Which biaxial strain in the (11-20) plane gives Al4C3 (R-3m) a band gap of 1.177 eV, allowing 0.020 eV? The answer comes from calculations with PBE, run in Quantum ESPRESSO. Before these calculations, all structures were relaxed with a different method, PBEsol. Runs can only be done at 0, +1.5, +3 and +4.5 %. Nothing in between is available.

We start at 0 % and obtain 1.319 eV. With the first run at an extreme setting giving too high a value, there was only one way to go, and +1.5 % was run next, giving 1.183 eV. This lies within the tolerance, and the search ends.